### Searching among sheets that contain germanium for a crystal with a chosen minimum direct gap

Target for this search: a minimum direct gap of 1.914 eV, within 0.060 eV, among 13 sheets that contain germanium. Candidates are calculated in turn with LDA in CP2K 2026.2.

Earlier calculations already provide mean nearest-neighbour distance for all candidates, summarised in this table.

```
candidate            form  mean nearest-neighbour distance (Å)
GeTe         single layer                               2.6902
GeO          single layer                               2.0511
GeSnSe2S2    single layer                               2.4920
GeBi2Te2Se2  single layer                               2.8773
GeAsSe           3 layers                               2.3770
GaGeTe           2 layers                               2.4828
ScGe2SbSe5   single layer                               2.7073
GeBi2Te4         2 layers                               3.0003
Ge4SeS3      single layer                               2.4120
GeBiSbTe4        2 layers                               2.9812
GeSnSe4      single layer                               2.5732
TiGeO3       single layer                               1.9074
GeC              2 layers                               1.8299
```

For sheets that contain germanium, earlier results indicate that minimum direct gap mostly falls where mean nearest-neighbour distance is larger. The search uses this to pick candidates. The first candidate is GeTe, with a minimum direct gap of 0.769 eV. The value lies below the target. A candidate with a smaller mean nearest-neighbour distance is needed. TiGeO3, at 1.9074 Å, gives 1.940 eV. With this result the crystal that was looked for has been found.